**Shear modulus as the selection criterion among crystals of space group Pmm2**

The target was a shear modulus of 176.77 GPa, within 6.00 GPa, among 11 crystals of space group Pmm2. Calculations used MACE-MPA-0 in MACE, one candidate at a time.

The table below records the mean nearest-neighbour distance of each candidate, taken from earlier calculations.

<table>
<tr><th>candidate</th><th>mean nearest-neighbour distance (Å)</th></tr>
<tr><td>Mg6Te2SeS3</td><td>2.57</td></tr>
<tr><td>CrW2MoC4</td><td>2.14</td></tr>
<tr><td>Co5PdSi5Ge</td><td>2.33</td></tr>
<tr><td>TiNbW2C4</td><td>2.19</td></tr>
<tr><td>AlGe2Sn</td><td>2.75</td></tr>
<tr><td>AlInSbAs</td><td>2.60</td></tr>
<tr><td>Fe3Cu5</td><td>2.53</td></tr>
<tr><td>AlAg6As</td><td>2.88</td></tr>
<tr><td>Ta3Nb3Ga2</td><td>2.63</td></tr>
<tr><td>Al3SbAsP</td><td>2.44</td></tr>
<tr><td>Zr3HfC2N2</td><td>2.28</td></tr>
</table>

Earlier results for crystals of space group Pmm2 showed that those with a larger mean nearest-neighbour distance mostly had a lower shear modulus. This trend guided the choice of candidates.

The first calculation, for AlAg6As, returned 19.36 GPa.

Since the value fell short of the target, Zr3HfC2N2 was chosen for its smaller mean nearest-neighbour distance of 2.28 Å. Its result was 172.63 GPa.

The match was found here, after two runs.